The aim is to identify the strain along [001] under uniaxial stress for which the band gap of Pb2TeSe (P4mm) equals 0.299 eV to within 0.010 eV. This is addressed by calculations with VASP at the PBEsol level. Runs can be carried out at -1, -0.5, 0, +0.5 and +1 % and at no other settings.

The initial run is performed at 0 % and gives 0.360 eV.

With the value too high and the direction of change not yet known, a second setting, +1 %, is tried. This gives 0.447 eV.

The last two runs define a straight line that meets the target near −0.70 %. The closest setting that can be used is −0.5 %, which gives 0.303 eV.

The target value, 0.299 eV, is thus reached within the tolerance, and the search was stopped.

In the following table, every run described above is reported in the order of execution.

| strain (%) | band gap (eV) |
|---|---|
| 0 | 0.360 |
| 1 | 0.447 |
| −0.5 | 0.303 |